## Which of the crystals of three elements has the wanted formation energy?

The task is to find which of 11 crystals of three elements has a formation energy of -0.50 eV/atom, within 0.03 eV/atom. The formation energy is calculated one candidate at a time with revPBE+D3(BJ) in GPAW 26.7.0. Here is the mean nearest-neighbour distance of each candidate, taken from earlier calculations:

```json
[
  {"candidate": "Ga2AsP", "structure": "Pmn2_1", "mean nearest-neighbour distance (Å)": 2.39},
  {"candidate": "Cs2ClF", "structure": "R-3m", "mean nearest-neighbour distance (Å)": 3.23},
  {"candidate": "Al4SeS3", "structure": "P3m1", "mean nearest-neighbour distance (Å)": 2.34},
  {"candidate": "Ga2AsN", "structure": "P3m1", "mean nearest-neighbour distance (Å)": 2.12},
  {"candidate": "MgCdTe2", "structure": "I-42d", "mean nearest-neighbour distance (Å)": 2.76},
  {"candidate": "In2SeS", "structure": "P-6m2", "mean nearest-neighbour distance (Å)": 2.59},
  {"candidate": "GaInSe2", "structure": "R3m", "mean nearest-neighbour distance (Å)": 2.56},
  {"candidate": "Ga2SbN", "structure": "P3m1", "mean nearest-neighbour distance (Å)": 2.17},
  {"candidate": "Ga2TeSe", "structure": "R3m", "mean nearest-neighbour distance (Å)": 2.51},
  {"candidate": "InB3N4", "structure": "P3m1", "mean nearest-neighbour distance (Å)": 1.61},
  {"candidate": "Ga4SeS3", "structure": "P3m1", "mean nearest-neighbour distance (Å)": 2.38}
]
```

The choice is guided by earlier results for crystals of three elements: in those, a larger mean nearest-neighbour distance mostly came with a lower formation energy.

Starting with Ga2SbN, the calculated formation energy is 0.20 eV/atom.

Too high, so the next choice is a crystal whose mean nearest-neighbour distance is larger. That is GaInSe2, at 2.56 Å, and it comes out at -0.49 eV/atom.

This is close enough to the target of -0.50 eV/atom, so the search ends here, after two runs.